Selection from crystals that contain yttrium by shear modulus

Among 16 crystals that contain yttrium, one with a shear modulus of 144 GPa, within 4 GPa, was sought. Each candidate was calculated in turn with PET-OMat-S in UPET.

Values of the formation energy from earlier calculations are given below for all candidates.

```
candidate         formation energy (eV/atom)
YSc2AlIn2N6 (Cm)                       -1.01
Y2Pd2BiSb (R3m)                        -1.02
YSc4AlN6 (Cm)                          -1.73
YSc4N5 (I4/mmm)                        -1.89
YScGaN3 (P3m1)                         -1.19
YRhAs (I4_1md)                         -1.07
Lu2YCd3 (P-3m1)                        -0.32
YIrC2 (Amm2)                           -0.35
Y2InN3 (I4/mmm)                        -1.10
YSc4Al2N7 (Cm)                         -1.62
YAl2GaN4 (Cm)                          -1.07
YSc7N8 (C2/m)                          -1.92
YScSi (I4/mmm)                         -0.66
Y2ScGaN4 (P-42m)                       -1.20
Y2AlCo2As (P4mm)                       -0.64
Y2Sc2AlInN6 (Cm)                       -1.30
```

The choice was guided by earlier results for crystals that contain yttrium, in which a higher formation energy mostly went with a lower shear modulus. The calculation for Y2ScGaN4, taken first, gave 43 GPa. The result was too low. Next came YSc7N8, with a lower formation energy of -1.92 eV/atom, which gave 143 GPa. That result was within the tolerance, and the search among the crystals ended with this one.